**Finding the pressure that gives Fe (bcc) the lattice parameter a we want**

We now use VASP and RPBE to find out at what pressure the lattice parameter a of Fe (bcc) comes to 2.8511 Å, allowing a tolerance of 0.0020 Å. Only the following settings are available for the runs: 0, 2, 4, 6 and 8 GPa.

Our first calculation is at 0 GPa. The result is 2.8605 Å. With the value currently too high, we can use the fact that pressure usually shortens the lattice parameters. This points us to 4 GPa, which gives 2.8403 Å.

Fitting a straight line to the last two runs puts the target at about 1.9 GPa. Running at the nearest available setting, 2 GPa, we obtain 2.8501 Å. That falls within the tolerance, and the search is complete.